Question for this entry: which of the 12 crystals that contain magnesium reaches a Young's modulus of 75.7 GPa (within 3.0 GPa)? Each candidate gets its own PET-MAD-S 1.6 calculation in UPET 0.3.1.

Here is the volume per atom of each candidate, as known from earlier work:

```json
[
  {"candidate": "Mg2Zn3SeS4", "structure": "R3m", "volume per atom (Å³)": 21.464},
  {"candidate": "MgZnO2", "structure": "Pmm2", "volume per atom (Å³)": 11.824},
  {"candidate": "MgTe", "structure": "rock salt", "volume per atom (Å³)": 26.372},
  {"candidate": "Y2MgGeSb", "structure": "Pmc2_1", "volume per atom (Å³)": 24.459},
  {"candidate": "Mg3ScAg4", "structure": "Im-3m", "volume per atom (Å³)": 18.660},
  {"candidate": "Na4MgTe2Br2", "structure": "I4/mmm", "volume per atom (Å³)": 27.139},
  {"candidate": "LuMg", "structure": "WC type", "volume per atom (Å³)": 26.103},
  {"candidate": "Na2Mg2SbP", "structure": "P4mm", "volume per atom (Å³)": 24.181},
  {"candidate": "MgZn2AsP", "structure": "P3m1", "volume per atom (Å³)": 18.210},
  {"candidate": "K2CaMgF6", "structure": "Fm-3m", "volume per atom (Å³)": 14.659},
  {"candidate": "Mg4Sb2O9", "structure": "P-3c1", "volume per atom (Å³)": 10.800},
  {"candidate": "Mg4TeSeS2", "structure": "P3m1", "volume per atom (Å³)": 26.062}
]
```

Earlier results for crystals that contain magnesium show that those with a larger volume per atom mostly have a lower Young's modulus. I use this to choose the next candidate.

I started with LuMg and got 38.3 GPa. Below target. Next candidate: Mg2Zn3SeS4, volume per atom 21.464 Å³, which is smaller. It gives 69.0 GPa. The last two results point, along a straight line, to a volume per atom near 20.452 Å³. I ran Mg3ScAg4, whose volume per atom is 18.660 Å³, and got 78.2 GPa. That matches 75.7 GPa within tolerance, so I have my crystal.